Pressure and the lattice parameter c of FeC5O5 (C2/c)

The target was a lattice parameter c of 8.948 Å, within 0.020 Å, for FeC5O5 (C2/c), to be reached by choosing the pressure. The calculations were done with r2SCAN+D3(BJ) in the unnamed plane-wave code. No runs were possible at settings other than 0, 0.5, 1 and 1.5 GPa.

A first run was made at 0 GPa, giving 9.096 Å.

The last value was too high. The next setting, 0.5 GPa, was taken from the side indicated by the fact that pressure usually shortens the lattice parameters, and the run gave 8.951 Å. Since this lay within the tolerance, the search was complete.